### Which pressure gives ZrRu (CsCl type) the wanted lattice parameter a

For ZrRu (CsCl type), the pressure is sought that brings the lattice parameter a to 3.2341 Å, within 0.0050 Å, using revPBE calculations in SIESTA 5.4.2. No setting other than 0, 5, 10 and 20 GPa can be run.

The search starts at 0 GPa, which gives 3.2859 Å. So far the result is too high. Because pressure usually shortens the lattice parameters, the search moves to 5 GPa. The result there is 3.2575 Å. By a linear estimate the target lies at about 9.1 GPa. The run at 10 GPa, the nearest setting, gives 3.2312 Å. That result meets the target of 3.2341 Å within the tolerance. The search stops after three runs.